A search among crystals that contain sodium for a given density

The study searches 8 crystals that contain sodium for one with a density of 2.0 g/cm³, within 0.2 g/cm³. We compute the density for one candidate after another, using PET-OMat-S in UPET. The known mean atomic mass of all candidates appears in the table below.

\begin{tabular}{lrr}
\hline
candidate & structure & mean atomic mass (u) \\
\hline
NaYNi4Si2 & P-6m2 & 50 \\
NaS & P6\_3/mmc & 28 \\
NaTaO3 & Pnma & 50 \\
Na3LiBr2Cl2 & Cmm2 & 38 \\
NaCr2S4 & P2/m & 36 \\
NaGaS2 & I-42d & 39 \\
NaHf2BiO6 & I-42m & 68 \\
NaGe2N3 & Cmc2\_1 & 35 \\
\hline
\end{tabular}

Among crystals that contain sodium, a higher mean atomic mass mostly goes with a higher density, according to earlier results. The search uses this to pick the next candidate.

The first candidate is NaTaO3, and its density comes out as 6.9 g/cm³. Since the value lies above the target, we choose a lower mean atomic mass and calculate NaS (28 u), which gives 2.0 g/cm³. This crystal is the one the search looks for, so it ends here.